Among 11 films that contain tellurium, a crystal with an ionisation energy of 5.65 eV ± 0.03 eV is sought. Candidates are calculated one by one with LDA in CP2K 2026.2. The crystal structures were relaxed beforehand with PBE.

Earlier calculations give the following values of the band gap for the candidates.

| candidate | crystal structure | film | band gap (eV) |
|---|---|---|---|
| Zn5Te2Se2S(11-20) | R3m | 6.2 Å | 1.8 |
| ZrGeTe4(110) | Cmc2_1 | 3.8 Å | 1.1 |
| Ge5Te4S(010) | Cm | 4.2 Å | 0.8 |
| MgHg2Te2Se(100) | I-4m2 | 4.6 Å | 1.3 |
| Ge5Te3SeS(010) | Cm | 4.1 Å | 0.9 |
| Cd2SnTe3(100) | I4/mmm | 4.4 Å | 1.0 |
| Zn3Cd2TeSe4(100) | Imm2 | 4.2 Å | 2.0 |
| Al2TeC(11-20) | – | 7 Å, Te at the surface | 0.7 |
| BiSbTe2S(010) | C2/m | 8.4 Å | 0.8 |
| Cd3TeSeS(010) | Cm | 8.8 Å | 1.4 |
| CdSn2Te2Se(010) | P2_1/m | 4.4 Å | 0.8 |

Among films that contain tellurium, a larger band gap mostly goes with a higher ionisation energy, according to earlier results. The choice of the next candidate follows this trend.

1. First, CdSn2Te2Se(010) is calculated, giving 5.21 eV.
2. The result is too low. Cd3TeSeS(010), with a larger band gap of 1.4 eV, follows and gives 5.80 eV.
3. A straight line through the last two results puts the target at a band gap of about 1.2 eV. Of the remaining candidates, ZrGeTe4(110) comes nearest (1.1 eV). It gives 5.15 eV.
4. From the last two results, a linear estimate places the target at a band gap of about 1.3 eV. The candidate nearest to this is MgHg2Te2Se(100), with a band gap of 1.3 eV. It gives 5.64 eV.

This meets the target within the tolerance, and the search among the crystals ends here.